Finding a crystal with a set Debye temperature among crystals of space group Pmm2

This brief looks among 14 crystals of space group Pmm2 for one with a Debye temperature of 204.92 K, with a tolerance of 10.00 K. Runs use PET-MAD-S 1.6 in UPET 0.3.1, one candidate at a time. The mean atomic mass is already known for each candidate, as listed below.

| candidate | mean atomic mass (u) |
|---|---|
| AlGaIn2SbAs3 | 84.1 |
| Al2SbAs | 62.7 |
| Si5Ge8Pb3 | 83.9 |
| Al5InSb6 | 81.7 |
| ZnCdSeS | 72.2 |
| BaNaLi4Si2 | 30.5 |
| Ti3MoSi3Ge | 49.6 |
| Mg3CdTe3S | 75.0 |
| Al2GaInSb2As2 | 79.0 |
| Zn3CdTeSe2S | 78.3 |
| Al5InP6 | 36.3 |
| Zn4TeSe2S | 72.4 |
| AlGaIn2Bi2As2 | 111.8 |
| AlInSbP | 73.6 |

Within crystals of space group Pmm2, earlier results link a higher mean atomic mass to a lower Debye temperature in most cases. I let this steer the search.

I start with Al5InSb6, which gives 251.83 K. The result is above the target. Next is Si5Ge8Pb3, whose mean atomic mass is higher at 83.9 u. It gives 273.12 K. Si5Ge8Pb3 moved the result further from the target, so the mean atomic mass alone is not a reliable guide. We are above the target, so the next crystal should have a higher mean atomic mass. AlGaIn2Bi2As2 fits, with 111.8 u, and gives 210.83 K. That puts it within the tolerance of the target, so this is the crystal sought, found after three runs.